Among 12 crystals of space group Cm, we look for one with an effective hole mass of 0.285 mₑ within 0.020 mₑ. The effective hole mass is calculated for one candidate at a time with PBE in Quantum ESPRESSO.

The table below gives the band gap of each candidate. All values come from earlier calculations.

| candidate | band gap (eV) |
|---|---|
| MgZnCd2O4 | 0.563 |
| Ga3InN4 | 0.857 |
| MgZn2CdO4 | 0.815 |
| Cu3I2Br | 0.770 |
| AlGaSbAs | 0.341 |
| Zn3Te2S | 0.596 |
| Zn4CdO5 | 0.340 |
| Na2Bi2TeS3 | 1.127 |
| Al3Ga2SbP4 | 0.761 |
| AlGa7N8 | 2.018 |
| Al3BN4 | 3.794 |
| KZrTiBiO6 | 3.082 |

We rely on a trend found in earlier results for crystals of space group Cm. A larger band gap there mostly comes with a larger effective hole mass. This trend informs which candidate to try. Candidate 1 is Al3BN4. Its effective hole mass is 0.803 mₑ. Since the value is too high, AlGa7N8 is taken next for its smaller band gap of 2.018 eV. The result is 0.440 mₑ. A straight line through the last two results puts the target at a band gap of about 1.260 eV. Of the remaining candidates, Na2Bi2TeS3 comes nearest, with 1.127 eV. It gives 0.734 mₑ. The result for Na2Bi2TeS3 moved away from the target, against the rule of thumb. The band gap is therefore not all that counts. Since the value is too high, Zn4CdO5 is taken next for its smaller band gap of 0.340 eV. The result is 0.231 mₑ. The last two results, joined by a straight line, point to a band gap of about 0.424 eV. AlGaSbAs is nearest among those left (0.341 eV) and gives 0.106 mₑ. AlGaSbAs does not follow the rule of thumb, as its result moved away from the target. Other factors besides the band gap play a role. Since the value is too low, Ga3InN4 is taken next for its larger band gap of 0.857 eV. The result is 0.298 mₑ. The search ends with Ga3InN4, whose value of 0.298 mₑ meets the target. This required six runs.